From a set of 10 crystals that contain aluminium, a crystal with a band gap of 0.6 eV (tolerance 0.1 eV) is sought. The calculations are carried out with rev-vdW-DF2 in VASP 6.6.1, for one candidate at a time.

The following table lists the formation energy of the candidates, taken from previous calculations.

| candidate | structure | formation energy (eV/atom) |
|---|---|---|
| AlGaBN3 | Cmcm | -0.7140 |
| AlGaIn2Te4 | P3m1 | -0.3086 |
| AlIn2Se3 | P1 | -0.5830 |
| AlBN2 | P-62m | -1.0274 |
| AlGaB2As4 | Pmm2 | 0.4562 |
| ScAl3B2N6 | P3m1 | -1.1270 |
| Al2PCl | P3m1 | -0.3572 |
| AlBPN | Cm | -0.4449 |
| Al2Ga3Sb2N3 | R3m | -0.2335 |
| AlIn2B3P6 | P-6 | 0.2123 |

In earlier results for crystals that contain aluminium, those with a higher formation energy have, for the most part, a smaller band gap. The selection of candidates takes this into account. Al2Ga3Sb2N3 is taken as the starting candidate, and its band gap is found to be 0.0 eV. With the value too low, AlBPN is chosen next for its lower formation energy of -0.4449 eV/atom. The calculation returns 0.0 eV. This lies below the target. With its lower formation energy of -0.7140 eV/atom, AlGaBN3 is calculated next and gives 2.4 eV. Linear estimation from the two latest results points to a formation energy near -0.5122 eV/atom. The remaining candidate closest to this is AlIn2Se3 (-0.5830 eV/atom), for which the result is 0.7 eV. This lies within the tolerance around the target of 0.6 eV, so this crystal is the one sought. The search required four runs.